The aim here is to find, among 9 crystals of space group Pm, one with a band gap of 0.283 eV to within 0.050 eV. Each candidate is calculated in turn using LDA in CP2K. Each candidate's mean atomic mass is known in advance, as the following table shows.

```
candidate     mean atomic mass (u)
In2NiCu4Ag                   81.30
Y2AlGa3In2N8                 47.23
Si7Sn                        39.41
In3Ni4Si3                    66.35
Al5InAs6                     58.27
Mo2SeS3                      61.18
GaIn3Sb2AsP                  95.45
AlGa5N6                      38.30
Ga2InAs3                     79.84
```

Earlier results for crystals of space group Pm show that those with a higher mean atomic mass mostly have a smaller band gap, which helps guide the choice here. Our first calculation, for In3Ni4Si3, yields 0.000 eV. The last result is too low, which points to a crystal with a lower mean atomic mass. For Al5InAs6, with 58.27 u, we get 1.333 eV. A linear estimate through the two most recent results gives a mean atomic mass of about 64.63 u. Of the candidates still available, Mo2SeS3 lies nearest at 61.18 u, and its result is 0.663 eV. Taken together, the results and the rule behind the search suggest that the wanted crystal has a mean atomic mass somewhere between 61.18 u and 66.35 u. Among the candidates not yet tried, there is none in that range, and so the search closes without a match. Of everything computed, In3Ni4Si3's 0.000 eV came nearest.